Of 15 crystals that contain rhodium, one was sought with a degree of spin polarisation near the Fermi level of 98.8 %, within 3.0 %. The degree of spin polarisation near the Fermi level was calculated candidate by candidate, using r2SCAN in VASP 6.6.1. The crystal structures had been relaxed with PBE before these calculations. Candidates, with their mean atomic mass already known:

```
candidate,structure,mean atomic mass (u)
Co3Rh,R-3m,69.9
CeIn5Rh,P4/mmm,116.7
CoRh,WC type,80.9
Co2AgRh,P3m1,82.2
Co2NiRh,Pmm2,69.9
NiRhRu,P3m1,87.6
MnCd2Rh,Heusler,95.7
Al2CoRh,P4/mmm,54.0
CuRh2,I4/mcm,89.8
Sr2RhO4,I4/mmm,48.9
LiRhF6,R-3,28.0
Ni2Rh,CdI2 type,73.4
Co2NiRh,P3m1,69.9
Co2Rh,CdI2 type,73.6
CoRh,P3m1,80.9
```

Previous results for crystals that contain rhodium had shown that the degree of spin polarisation near the Fermi level was mostly lower where the mean atomic mass was higher. This was used to pick candidates. The first crystal calculated was NiRhRu, with a result of 15.2 %. Since the value was too low, the next candidate needed a lower mean atomic mass. LiRhF6, at 28.0 u, was run and gave 100.0 %. The value fell within the tolerance, so the search ended with this crystal.